Using r2SCAN in VASP, we determine the biaxial strain in its plane at which Zr2SeS3 (single layer) attains a mean nearest-neighbour distance of 2.5714 Å, to within 0.0009 Å. We compute this quantity only at -0.8, 0, +0.8 and +1.6 %.

The first run, at 0 %, gives 2.5651 Å. The value so far is too low. Since stretching a crystal usually moves its atoms apart, the next run uses +1.6 %, which gives 2.5760 Å. A straight line through the last two runs reaches the target at about +0.92 %. The nearest available setting, +0.8 %, gives 2.5715 Å. This result lies within the tolerance, and the search ends.